At what thickness of a film with (0001) faces is the mean nearest-neighbour distance of Li2AgP (P6_3/mmc) equal to 2.5263 Å, within 0.0008 Å? We answer with PBEsol runs in SIESTA. The available settings are limited to 3.8, 7.7, 11.5 and 15.3 Å.

A first run at 7.7 Å yields 2.5229 Å. This is too low, and one run cannot show which way to go, so a second run is made at 11.5 Å. It gives 2.5103 Å.

The last step led away from the target. At 3.8 Å, the other side, the result is 2.5264 Å. Close enough to 2.5263 Å, within the tolerance. Done.